We calculate the band gap of 12 crystals of space group P2_1/c one by one with PBEsol in VASP 6.6.1 until one reaches 2.1 eV within 0.2 eV. Earlier calculations give the mean nearest-neighbour distance for each candidate, as the table lists.

| candidate | mean nearest-neighbour distance (Å) |
|---|---|
| OsAsS | 2.35 |
| CO2 | 1.37 |
| CuF2 | 1.92 |
| MgTi2P2O10 | 1.63 |
| NbGaO4 | 1.99 |
| K2Cd2O3 | 2.31 |
| CoAgTe4 | 2.58 |
| InAgBr4 | 2.66 |
| La2S2O | 2.58 |
| IrBi2 | 2.71 |
| AuO | 2.01 |
| MgAlPO5 | 1.65 |

The search relies on earlier results for crystals of space group P2_1/c, in which a larger mean nearest-neighbour distance mostly comes with a smaller band gap.

We start with OsAsS, which gives 1.2 eV. We are below the target and move to a smaller mean nearest-neighbour distance: AuO, at 2.01 Å, yields 0.2 eV. For AuO, the value moves the wrong way despite its mean nearest-neighbour distance. So mean nearest-neighbour distance is not the only factor, and the search continues. To bring the value up, we take MgTi2P2O10, a crystal with a smaller mean nearest-neighbour distance of 1.63 Å. The result is 3.2 eV. The linear estimate through the last two points is a mean nearest-neighbour distance of 1.77 Å. The nearest candidate still open is MgAlPO5, with 1.65 Å. The result is 5.1 eV. This time the rule of thumb fails: MgAlPO5 moves the result away from the target. We keep in mind that mean nearest-neighbour distance is not all that counts and go on. We are above the target and move to a larger mean nearest-neighbour distance: NbGaO4, at 1.99 Å, yields 2.0 eV. This crystal is the one the search looks for, so it ends here.